To find the biaxial strain in the (010) plane at which Al2GaInN4 (Pm) has a density of 4.99 g/cm³, within 0.02 g/cm³, a series of PET-MAD-S 1.6 calculations was run in UPET 0.3.1. Only the settings -2.4, -1.2, 0, +1.2 and +2.4 % were available for the runs.

The first run, at 0 %, gives 5.16 g/cm³.

At this point the result is too high. It is known that stretching a crystal usually lowers its density. This points the search toward +1.2 %, where the value is 5.07 g/cm³.

According to a straight line through the previous two runs, the target lies at about +2.3 %. At +2.4 %, the setting closest to this, the calculation gives 4.99 g/cm³.

That value is close enough to the target of 4.99 g/cm³, and no further runs are needed.

For reference, the runs described so far are listed below in the order of calculation.

```
strain (%)  density (g/cm³)
0                      5.16
1.2                    5.07
2.4                    4.99
```